### Looking through crystals of space group Amm2 for a target maximum lasting d-shell moment

Using PBEsol+DMFT in w2dynamics, we search 13 crystals of space group Amm2 for one with a maximum lasting d-shell moment of 0.171 μB, allowing a deviation of 0.020 μB. Candidates are calculated one at a time. The structures used here come from an earlier relaxation with r2SCAN, not with the method of the present calculations. The calculations assume a paramagnet at 600 K. Earlier calculations give the maximum instantaneous d-shell moment for every candidate, as shown in the following table.

| candidate | max. instantaneous moment of a d shell (μB) |
|---|---|
| Nb2WCN2 | 1.601 |
| ZrTiSi4 | 1.626 |
| Nb3CN2 | 1.630 |
| TiW2CN2 | 1.481 |
| ZrTiW2N2 | 1.494 |
| Ti2Pd3MoGe3 | 1.843 |
| ZrVW2N2 | 1.799 |
| ZrW2MoN2 | 1.754 |
| V2Co4Si3Ge | 2.348 |
| Mn3Al2Re | 2.123 |
| SrCa5V4O14 | 1.602 |
| In12FeOs3 | 1.773 |
| TiVB2 | 1.798 |

We can narrow the search with a trend seen in earlier results for crystals of space group Amm2: those with a larger maximum instantaneous d-shell moment mostly also have a larger maximum lasting d-shell moment. A first calculation for Ti2Pd3MoGe3 gives 0.298 μB. That is too high. Moving to a smaller maximum instantaneous d-shell moment, we take ZrW2MoN2, whose maximum instantaneous d-shell moment is 1.754 μB. Its result is 0.099 μB. Drawing a straight line through the previous two points, the target should be near a maximum instantaneous d-shell moment of 1.786 μB. The nearest remaining candidate is TiVB2, at 1.798 μB, which gives 0.165 μB. That is close enough to 0.171 μB, and the search among the crystals is complete.